The question is at which biaxial strain in the (0001) plane the volume per atom of Zr4Al3 (P6/mmm) reaches 19.441 Å³, within 0.070 Å³. I answered it with PBE calculations in GPAW 26.7.0. Keep in mind that I can only compute at -2.4, -1.2, 0, +1.2 and +2.4 %.

At 0 % the first calculation gives 19.737 Å³. At this point the value is too high. Since stretching a crystal usually gives it more volume, I moved to -2.4 %, which gave 19.094 Å³. Linearly, the last two runs point to about -1.1 %. I used -1.2 %, the nearest available setting, which comes out at 19.403 Å³. Since this is within the tolerance, I ended the search here.